We look for the thickness of a film with (100) faces that brings the density of states near the Fermi level of Cu2Sb (P4/nmm) to 0.620 states/eV per atom (tolerance 0.030 states/eV per atom), calculating with PBEsol in FLEUR MaX-R8.1. Structure relaxation was done earlier, with PBE. Runs are only possible at the settings 4, 6.1, 8.1 and 10.1 Å.

Starting at 8.1 Å, the result is 0.387 states/eV per atom. Too low, but one run alone gives no direction. A second run at 10.1 Å gives 0.306 states/eV per atom. Wrong direction. A run at 4 Å, on the opposite side, yields 0.827 states/eV per atom. The target is bracketed by 4 Å and 8.1 Å. Running at 6.1 Å yields 0.623 states/eV per atom. The run at 6.1 Å gives 0.623 states/eV per atom, which meets the target of 0.620 states/eV per atom. In total this needed four runs.